This search concerns ZrHfNbN3 (P3m1). We want its volume per atom to come to 11.778 Å³, within 0.008 Å³, by choosing the biaxial strain in the (0001) plane. Each setting is calculated with PET-OMat-S in UPET 0.3.1. The calculations can be done only at 0, +0.5, +1 and +1.5 %.

The first setting tried is 0 %. It yields 11.612 Å³. The result so far is too low. We know that stretching a crystal usually gives it more volume. So the next run uses +0.5 %. It gives 11.665 Å³. The last two runs give a linear estimate of about +1.57 %. The nearest available setting is +1.5 %. There we get 11.780 Å³. The result agrees with 11.778 Å³ within the tolerance. The search ends after three runs.